At which biaxial strain in the (001) plane does the band gap of In7As3P4 (Cm) equal 0.544 eV, within 0.020 eV? The question is answered by r2SCAN calculations in VASP. The crystal structures were relaxed beforehand with PBEsol, a different method from the one used for these values. Calculations can be carried out only at the following settings: -1.2, 0, +1.2 and +2.4 %.

At 0 %, the first run yields 0.677 eV.

Since the value is too high and its dependence on the setting is not yet known, a further run is made at -1.2 %. It gives 0.700 eV.

The direction of the last step was wrong. A run at +2.4 %, on the opposite side, yields 0.353 eV.

The results at 0 % and +2.4 % bracket the target. The intermediate setting +1.2 % gives 0.535 eV.

As this is within the tolerance of the target value, no further runs were made. The search required four runs.

An interpolation between the runs gives about +1.12 % for exactly 0.544 eV.